This search covers 13 crystals of space group P3m1. We seek a Debye temperature of 473.79 K within 10.00 K. Each candidate is calculated in turn with MACE-MPA-0 in MACE. Earlier calculations give the volume per atom of each candidate:

| candidate | volume per atom (Å³) |
|---|---|
| NiIr2Ru | 13.554 |
| ZnInNiBi | 20.947 |
| Hf2NbC2N | 11.910 |
| TiMnBiAs | 20.082 |
| Ga2PN | 16.102 |
| CuAg2Bi | 20.831 |
| YScInN3 | 13.106 |
| AlCuPt | 14.331 |
| Zn5CdSeS5 | 21.755 |
| NbCrN2 | 11.415 |
| TiAlRh | 15.141 |
| InAlN2 | 13.152 |
| TaV2CN2 | 9.735 |

For crystals of space group P3m1, volume per atom and Debye temperature mostly move in opposite directions in earlier results. A larger volume per atom therefore suggests a lower Debye temperature.

The search begins with NiIr2Ru, which gives 412.64 K.

Since this is too low, a crystal with a smaller volume per atom is taken next: NbCrN2, with a volume per atom of 11.415 Å³, which gives 450.52 K.

Linear estimate: a volume per atom of about 10.101 Å³. Nearest remaining candidate: TaV2CN2, at 9.735 Å³. Result: 467.67 K.

This crystal matches the target of 473.79 K. No further candidates are needed.